## Share of I replaced by Br required for a given band gap of CuI (zinc blende)

At which share of I replaced by Br does CuI (zinc blende) attain a band gap of 1.47 eV, within 0.02 eV? The question was addressed by a series of PBEsol+U calculations in VASP 6.6.1. The crystal structures used here had previously been relaxed with PBEsol. No settings other than 0, 25, 50, 75 and 100 % are accessible in the calculations.

The search was started at 100 %, where a value of 1.41 eV was obtained. A value that was too low was obtained with the first run, which used an extreme setting. Settings on one side only are left to be tried. 50 % was run next and yielded 1.56 eV. From a straight line through the last two points, the target is expected at approximately 80 %, so the nearest available setting, 75 %, was used next, giving 1.47 eV. This lies within the tolerance, and the search was completed.